For BaSrSi4 (P2/m), we ask which biaxial strain in the (010) plane gives a density of 3.77 g/cm³, with a tolerance of 0.01 g/cm³, and answer it with PET-MAD-S 1.6 runs in UPET. Runs can be performed at -0.75, 0, +0.75 and +1.5 %, but not at any intermediate setting.

A first run at −0.75 % gives 3.84 g/cm³.

The value we have is too high, and stretching a crystal usually lowers its density. This places the next run at 0 %, which returns 3.81 g/cm³.

By a linear estimate the target lies near +1.00 %. The nearest setting we can use is +0.75 %, which gives 3.77 g/cm³.

This is within the tolerance, so the search ends here after three runs.